**Finding the share of In replaced by Al at which InP (zinc blende) reaches a target Grüneisen parameter**

We sought the share of In replaced by Al at which the Grüneisen parameter of InP (zinc blende) reaches 0.60, within 0.01, using PBEsol calculations in Quantum ESPRESSO. Runs can be carried out only at 0, 25, 50, 75 and 100 %, with no intermediate settings.

We began at 25 %, which yields 0.57.

This falls below the target, so a second run at 75 % was needed to see which way to proceed, and it gives 0.50.

From a straight line through the last two points, the target should lie at roughly 4 %. The run at 0 %, the nearest setting available, yields 0.60.

The result lies close enough to 0.60 to fall within the tolerance, and no further runs are needed.